Among 12 crystals that contain oxygen, one with a band gap of 7.226 eV within 0.300 eV is the goal. We compute the band gap candidate by candidate with PBE+D3(BJ) in GPAW. All calculations start from structures that r2SCAN had already relaxed.

The table below lists the mean atomic mass of each candidate, which is already known.

\begin{tabular}{lrr}
\hline
candidate & structure & mean atomic mass (u) \\
\hline
SrSnO3 & Pnma & 50.9 \\
ZnCdSi2O6 & R3 & 33.0 \\
MgZn2CdO4 & C2 & 41.4 \\
SiGeSO3 & P1 & 30.1 \\
MgZn2CdO4 & P1 & 41.4 \\
BeO & P4\_2/mnm & 12.5 \\
BPO4 & P3\_121 & 17.6 \\
CdSnO3 & Pnma & 55.8 \\
ZnSiO3 & Cm & 28.3 \\
Bi2O3 & P-4b2 & 93.2 \\
In2TeO2 & I4/mmm & 77.8 \\
Mg3CdO4 & Pm-3m & 31.2 \\
\hline
\end{tabular}

For crystals that contain oxygen, earlier results link a higher mean atomic mass to a smaller band gap in most cases, and the search relies on this link. The first candidate is MgZn2CdO4 (C2), and its band gap is 0.973 eV. To raise the result, the next candidate is BeO, whose mean atomic mass of 12.5 u is lower. It gives 7.289 eV. This meets the target of 7.226 eV, so this crystal is the one sought.